### Thickness of a film with (10-10) faces as a control on the work function of AlCu (R-3m)

For AlCu (R-3m), we search for the thickness of a film with (10-10) faces that yields a work function of 4.48 eV within 0.01 eV, running PBEsol calculations in GPAW 26.7.0. Runs are available at 4, 4.8, 5.6 and 6.4 Å and at no other settings.

The search starts at 4 Å, where the result is 4.52 eV. With the first run at the edge of the range and its value too high, every remaining candidate lies on one side. The search turns to 4.8 Å and obtains 4.48 eV. This meets the target of 4.48 eV within the tolerance, so no further runs are needed.